Calculations with MACE-MPA-0 in MACE are used to determine the strain along [010] under uniaxial stress at which the volume per atom of TaNbP2 (Imm2) equals 15.462 Å³, within 0.007 Å³. Only a limited set of settings is available for the calculations, namely -1, -0.5, 0, +0.5 and +1 %.

The search is begun at 0 %, where 15.496 Å³ is found. The next setting is fixed by the observation that stretching a crystal usually gives it more volume. As the present value is too high, the run is made at −0.5 %. It gives 15.461 Å³. The required value, 15.462 Å³, is reproduced within the tolerance, and the search is concluded.